### Finding a crystal with a wanted minimum direct gap among crystals that contain selenium

Which of 11 crystals that contain selenium has a minimum direct gap of 1.3 eV, within 0.1 eV? The minimum direct gap is calculated with PBE0@PBE in GPAW, one candidate at a time. Geometries come from a prior relaxation with r2SCAN+D3(BJ).

The table gives the mean atomic mass, already known, for every candidate.

| candidate | structure | mean atomic mass (u) |
|---|---|---|
| Ga4TeSe3 | P2/m | 80.43 |
| ZrSnSe2S2 | P3m1 | 72.00 |
| In6Se5S | Cm | 92.99 |
| AlSe | P-6m2 | 52.98 |
| GaSe | P-6m2 | 74.35 |
| Bi2Sb4Te3Se6 | C2/m | 117.44 |
| GaSe | P6_3mc | 74.35 |
| HfSe2 | CdI2 type | 112.14 |
| WMoSeS3 | Cm | 75.82 |
| Ga2SeS | P-6m2 | 62.62 |
| ZrHf4Se10 | C2/m | 106.33 |

Within crystals that contain selenium, mean atomic mass and minimum direct gap mostly move in opposite directions in earlier results, with a higher mean atomic mass giving a smaller minimum direct gap. This guides which candidate comes next. The first candidate is WMoSeS3, and its minimum direct gap comes out as 2.9 eV. That lies above the target. Choosing a higher mean atomic mass leads to Bi2Sb4Te3Se6, at 117.44 u, which gives 1.3 eV. Its result matches the target of 1.3 eV within the tolerance, and the search stops after two runs.